Search over 12 crystals of three elements. Target volume per atom: 11.2 Å³ within 1.0 Å³. Each candidate is a separate PBE calculation in the unnamed plane-wave code.

Candidates and their known mean atomic mass:

```
candidate,structure,mean atomic mass (u)
MgZn2Te3,P6_3mc,90
Mg2Si3N3,Cmm2,22
Si2SnB3,Cmmm,35
Hf2B2O,Immm,79
CrAl3N4,P4/mmm,24
CdPb3Te2,P-4m2,165
Sc5AlN6,P-3m1,28
BeWN4,I4_1/a,41
ZrPd2Se5,P-3m1,87
Rb3CuAu,P3m1,103
Cd2HgO3,P-3m1,79
Cr3PtC,Pm-3m,73
```

Earlier results for crystals of three elements show a trend. Those with a higher mean atomic mass mostly have a larger volume per atom. This guides the choice of the next candidate. Candidate 1 is Cd2HgO3. The calculated volume per atom is 14.0 Å³. The value is too high, so the search moves to a lower mean atomic mass. Cr3PtC has 73 u, and its result is 11.4 Å³. This crystal fits. The search is complete after two runs.